# Which share of Se replaced by S gives Se (P3_121) the wanted band gap

Runs with PBE+D3(BJ) in GPAW determine at which share of Se replaced by S the band gap of Se (P3_121) equals 0.910 eV, within 0.070 eV. For this question, the workflow performs runs at 0, 33.3, 66.7, 83.3 and 100 % and at no intermediate setting.

Starting at 0 %, the calculation gives 0.448 eV. Because the first run already sits at an extreme setting and its value is too low, the search can only move in one direction. The next run takes 33.3 % and yields 0.935 eV. That is within the tolerance, which ends the search after two runs.